**Picking one of the crystals of space group R3m that contain carbon by its density of states near the Fermi level**

In this exercise we look among 9 crystals of space group R3m that contain carbon for one with a density of states near the Fermi level of 0.711 states/eV per atom, within 0.010 states/eV per atom. The density of states near the Fermi level is calculated for one candidate at a time with vdW-DF in SIESTA 5.4.2. The structures entering these calculations come from an earlier relaxation with PBE.

The mean atomic mass of every candidate is known in advance and is given in the following table.

```
candidate  mean atomic mass (u)
TaVSiC                     68.0
ZrTiC                      50.4
HfTiC                      79.5
ZrTaSiC                    78.1
HfTi4CN4                   43.8
TaNbSiC                    78.5
TiWC                       81.2
TiTaSiC                    67.2
ZrHfCN                     73.9
```

Among crystals of space group R3m that contain carbon, earlier results show that the density of states near the Fermi level is mostly higher when the mean atomic mass is higher, which gives us a sensible order in which to test the candidates. As a first candidate we take TiTaSiC, which gives 0.609 states/eV per atom. The result lies below the target. Following the rule of thumb, we pick a crystal whose mean atomic mass is higher, namely ZrHfCN (73.9 u), and obtain 0.248 states/eV per atom. Against our expectation, the result for ZrHfCN moved away from the target, a reminder that the mean atomic mass is only a rough guide. The search continues. Since we are below the target, the next candidate should have a higher mean atomic mass. We choose TiWC, whose mean atomic mass is 81.2 u, and get 0.712 states/eV per atom. The search among the crystals is complete, since this one meets the target of 0.711 states/eV per atom.